The target is a minimum direct gap of 1.29 eV for Zn2CdHgTe4 (I-4), within 0.01 eV, and the setting to find is the strain along [110] under uniaxial stress. The runs used HSE06@PBE in GPAW. Structure relaxation was done earlier, with PBEsol. We can only run the calculations at 0, +0.75, +1.5 and +2.25 %.

I started at 0 %, which gives 1.35 eV.

With the first run at the limit of the range giving a value that was too high, every remaining setting lies on one side of it. Next in line was +0.75 %, which gave 1.31 eV.

Since the last step helped but not enough, the next setting is +2.25 %, which gives 1.25 eV.

A linear estimate through the last two runs gives about +1.25 %. +1.5 % is the nearest setting there, with 1.28 eV.

This meets the target of 1.29 eV within the tolerance, and the search stops after four runs.